We have 12 crystals that contain boron and want one with a minimum direct gap of 2.567 eV, give or take 0.080 eV. Each candidate gets its own LDA calculation in SIESTA. All calculations start from crystal structures that PBE+D3(BJ) has already relaxed.

For each candidate, the table lists the mean atomic mass, which is known beforehand.

```
candidate,structure,mean atomic mass (u)
ScAl2B3N6,Amm2,17.95
GaB5P2N4,Amm2,20.15
ScB5N6,R32,15.25
AlB4N5,Fmm2,14.03
Al2GaBN4,Amm2,23.82
ScB5N6,P-62m,15.25
In2B4P3N3,Amm2,33.99
InB7N8,Imm2,18.91
Al2InB3N6,Amm2,23.77
AlB7N8,P-6m2,13.42
AlBN2,P-6m2,16.45
ScB7N8,Cm,14.54
```

For crystals that contain boron, earlier results link the two properties in opposite directions: where the mean atomic mass is higher, the minimum direct gap is mostly smaller. That pattern steers the search.

The search starts with AlBN2. Its minimum direct gap is 2.267 eV.

The result falls short. The next candidate, ScB7N8, has a lower mean atomic mass of 14.54 u and yields 0.941 eV.

ScB7N8 goes the wrong way, which shows that the mean atomic mass alone does not decide the outcome. We carry on. To raise the value, we try AlB7N8, with a mean atomic mass of 13.42 u, which is lower. It returns 2.616 eV.

That matches the target of 2.567 eV, and the search ends after three runs.